Which of the crystals that contain aluminium has the wanted band gap: work so far

This search covers 11 crystals that contain aluminium. The aim is a band gap of 1.650 eV, with a tolerance of 0.090 eV, and the band gap is computed with PBE in the unnamed code for one candidate at a time. We start from the formation energy of each candidate, which earlier calculations provide:

```
candidate            formation energy (eV/atom)
AlInAs2 (F-43m)                         -0.3377
Sc3AlN4 (P4/mmm)                        -1.6321
Al6As3P2N (P31m)                        -0.5655
AlGa2N3 (R3)                            -0.7479
Al2CO (P-6m2)                           -1.2051
AlGa2In2As2P3 (Cm)                      -0.3463
Al3In2N5 (R-3m)                         -0.4366
AlCoAgSb (Pmn2_1)                        0.0304
ScAlB2N4 (P-42m)                        -0.7481
AlIn3 (Cu3Au type)                       0.1233
Al8Fe4CoNi3 (Pm-3m)                     -0.5012
```

Within crystals that contain aluminium, earlier results link a higher formation energy to a smaller band gap in most cases. This relation shapes the choice of candidates. We started with AlGa2N3, which gives 2.405 eV. The target lies lower, so we went to a crystal with a higher formation energy: AlGa2In2As2P3, at -0.3463 eV/atom, which gives 0.661 eV. The last two results define a straight line that reaches the target at a formation energy of about -0.5740 eV/atom. Among those left, Al6As3P2N is closest (-0.5655 eV/atom), and its result is 0.718 eV. The search has ended without a match. Taken together, the results so far and the rule that guided the search place the wanted crystal at formation energy between -0.7479 eV/atom and -0.5655 eV/atom, but none of the untried candidates falls in that range. The nearest result came from AlGa2N3, at 2.405 eV.